Goal: find the biaxial strain in its plane that brings the mean nearest-neighbour distance of GaIn5Se6 (single layer) to 2.6045 Å within 0.0010 Å, using r2SCAN calculations in VASP. Only the following settings can be run: -1.5, -0.75, 0, +0.75 and +1.5 %.

The first run, at +1.5 %, gives 2.6148 Å. It is known that stretching a crystal usually moves its atoms apart. The value I have is too high, so I stepped to +0.75 % on the appropriate side and obtained 2.6076 Å.

Closer, but still short of the target. Going further, to 0 %, gives 2.6005 Å. I found no setting that works. 0 % and +0.75 % are adjacent settings whose results bracket 2.6045 Å, yet both miss it by more than the tolerance. The nearer one is +0.75 %, at 2.6076 Å. Linear interpolation puts the target at roughly +0.42 %.